Which biaxial strain in the (11-20) plane gives MgZn2Te3 (P3m1) a band gap of 1.015 eV, within 0.009 eV? Runs with LDA in CP2K 2026.2 settle this. The crystal structures had previously been relaxed with r2SCAN. Calculations can only be run at the following settings: -1.6, -0.8, 0, +0.8 and +1.6 %.

Run 1 at 0 %: 1.188 eV.

The result is too high. To find the direction a second run is needed: at +1.6 % it gives 1.011 eV. This is within the tolerance of the target, so the search ends here.